**Picking out a crystal with the right maximum zone-centre phonon frequency without LO shift from crystals of space group R-3m**

Which of these 13 crystals of space group R-3m has a maximum zone-centre phonon frequency without LO shift of 197.12 cm⁻¹, to within 20.00 cm⁻¹? To find out, we calculate the maximum zone-centre phonon frequency without LO shift for one candidate at a time, using PBE+D3(BJ) in VASP. Earlier calculations give us the volume per atom of every candidate. These values are collected in the following table.

```
candidate   volume per atom (Å³)
As2Se3                      22.4
MgAl2Se2S2                  22.1
Ca2P                        32.7
NiBr2                       23.1
TaS2                        18.8
ZrNCl                       17.2
Ga2Se3                      21.2
HfIN                        20.2
CdI2                        35.4
ZnCl2                       21.3
Bi2Te2Se                    31.7
As                          21.0
HgPbI4                      38.8
```

Among crystals of space group R-3m, a larger volume per atom mostly goes together with a lower maximum zone-centre phonon frequency without LO shift, as earlier results show. This gives us a useful hint for choosing the next candidate.

The first candidate is Ga2Se3. Its maximum zone-centre phonon frequency without LO shift comes out as 237.30 cm⁻¹. To bring the value down, a crystal with a larger volume per atom is needed. NiBr2, with a volume per atom of 23.1 Å³, gives 203.93 cm⁻¹. This matches the target of 197.12 cm⁻¹, so this crystal is the one we were looking for. The search took two runs.